### Searching crystals of space group C2 for a target transverse speed of sound

Which of 13 crystals of space group C2 has a transverse speed of sound of 3.436 km/s, within 0.100 km/s? The transverse speed of sound is calculated with r2SCAN in VASP, one candidate at a time. Values of the volume per atom for all candidates come from earlier calculations and are shown here.

| candidate | volume per atom (Å³) |
|---|---|
| Mg2Ge2SbAs2P | 25.46 |
| Al2Ag2SO3 | 14.55 |
| Si2CO6 | 10.28 |
| Cd2Ge2AsP3 | 23.13 |
| Cd2Sn2AsP3 | 26.19 |
| Al3GaRu2 | 13.76 |
| Al3GaFe2 | 12.53 |
| Ga2Cu2TeS3 | 20.57 |
| In2Ag2TeSe3 | 29.48 |
| TiGe2O6 | 15.08 |
| In2Ag2Te3Se | 32.48 |
| Cs2AlGaS4 | 31.36 |
| Cd2Si2SbAs3 | 25.49 |

Since earlier results for crystals of space group C2 show that those with a larger volume per atom mostly have a lower transverse speed of sound, the volume per atom of each candidate offered a guide to where its transverse speed of sound would lie.

1. The search starts with TiGe2O6, which gives a transverse speed of sound of 2.157 km/s.
2. With the value too low, a candidate with a smaller volume per atom follows. Al3GaFe2, whose volume per atom is 12.53 Å³, gives 4.069 km/s.
3. The last two results, joined by a straight line, point to a volume per atom of about 13.37 Å³. Running Al3GaRu2 (13.76 Å³), the nearest remaining, gives 3.977 km/s.
4. The result lies above the target. The next candidate therefore has a larger volume per atom: Al2Ag2SO3, at 14.55 Å³, which gives 2.360 km/s.

Taken together, the results so far and the rule that guided the search place the volume per atom of the wanted crystal between 13.76 Å³ and 14.55 Å³. None of the candidates still untried falls within that interval, so the search ends here after four runs. The closest result was that of Al3GaRu2, at 3.977 km/s.